Band gap of SiO2 (rutile) as a function of strain along [110] under uniaxial stress

At which strain along [110] under uniaxial stress does the band gap of SiO2 (rutile) come to 7.72 eV, within 0.01 eV? Calculations with HSE06@PBE in GPAW 26.7.0 give the answer. All crystal structures were first relaxed with PBEsol, and the calculations were then done on those structures. Results can be looked up for the settings -3.6, -2.4, -1.2 and 0 %, but not for any intermediate setting.

We start at 0 %, which gives 7.52 eV. The first run was made at an extreme setting, and the result was below the target. Only one side of the range is left to try. With -2.4 % the value is 7.72 eV. Since this is within the tolerance, the search is complete.